### Tuning the volume per atom of CaZrTa2O8 (C2) by varying the biaxial strain in the (100) plane

For CaZrTa2O8 (C2), the biaxial strain in the (100) plane was varied to bring the volume per atom to 11.43 Å³, within 0.01 Å³. Each run was a PBEsol calculation in VASP. Because runs were possible at -1.5, -1, -0.5 and 0 % only, the search was restricted to this set of settings.

The first run, at -1.5 %, gave 11.35 Å³.

At this point the value was too low. From physics, stretching a crystal usually gives it more volume. Following this, -1 % was run next and gave 11.43 Å³.

Since this lay within the tolerance, no further runs were needed, and two runs had been made in total.